How to set the share of N replaced by C so that TaWN2 (Pmm2) reaches a chosen volume per atom

We want the share of N replaced by C at which TaWN2 (Pmm2) has a volume per atom of 10.765 Å³, give or take 0.030 Å³. The runs below use MACE-MPA-0 in MACE. The settings available are 0, 25, 50, 75 and 100 %. No other values can be run.

I started at 50 %, which gives 10.620 Å³.

Too low, but a single run doesn't show the trend. A second run at 75 % gives 10.744 Å³.

That meets the target within the tolerance, and the search ends here.